For WS2 (R3m), which biaxial strain in the (0001) plane gives an effective hole mass of 0.65 mₑ, within 0.01 mₑ? Each run is a PBE+D3(BJ) calculation in the unnamed code. Runs can be made only at -2.25, -1.5, -0.75 and 0 %. Settings in between cannot be run.

First run: 0 %, giving 0.62 mₑ.

A value that is too low at an end setting leaves one direction open. The search takes that direction. -0.75 % gives 0.65 mₑ. This meets the target: -0.75 %, with 0.65 mₑ. It took two runs.